Tuning the band gap of LaHS (P4/nmm) through the thickness of a film with (100) faces

This section searches for the thickness of a film with (100) faces at which LaHS (P4/nmm) has a band gap of 2.89 eV, within 0.10 eV. The runs use r2SCAN+SOC in the unnamed code. All structures were first relaxed with r2SCAN, and these relaxed structures were used here. Results are available for 4.1, 8.1, 12.2 and 16.3 Å, and nowhere in between.

At 12.2 Å, the starting run gives 1.13 eV.

One run cannot show the direction, and this one came out too low. The next run, at 16.3 Å, gives 0.86 eV.

The wrong way, then. A run on the opposite side, at 8.1 Å, gives 1.66 eV.

Moving the same way, only further, the next run is at 4.1 Å and gives 2.88 eV.

The run at 4.1 Å meets the target with 2.88 eV. In total, four runs were needed.